### Screening crystals that contain zinc for a target band gap

Target: a band gap of 2.8 eV within 0.1 eV, among 12 crystals that contain zinc. Each candidate is calculated in turn with mBJ in VASP. The structures used here are those relaxed with PBE. The mean atomic mass of each candidate is already known:

```
candidate           mean atomic mass (u)
Mg2Zn2CdO5 (Cm)                       37
ZnCu2GeSe4 (I-42m)                    73
Zn3HgS4 (P3m1)                        66
Zn2WMoO8 (I-4)                        45
Zn2GaIn3O8 (Cm)                       48
ZnBe5O6 (P31m)                        17
Zn4SeS3 (Amm2)                        55
Mg3Zn4CdO8 (Pm)                       36
Zn5Cd3Se3S5 (Cm)                      66
CaZn3O4 (Amm2)                        38
Zn3SO2 (Imm2)                         43
Zn3Ga2O6 (R3m)                        39
```

In earlier results for crystals that contain zinc, the band gap is mostly smaller where the mean atomic mass is higher. Candidates are chosen accordingly.

1. Zn3Ga2O6 comes first and gives 2.6 eV.
2. This is too low, so a crystal with a lower mean atomic mass comes next: Mg2Zn2CdO5, with 37 u. It gives 2.8 eV.

This crystal meets the target 2.8 eV within the tolerance and ends the search after two runs.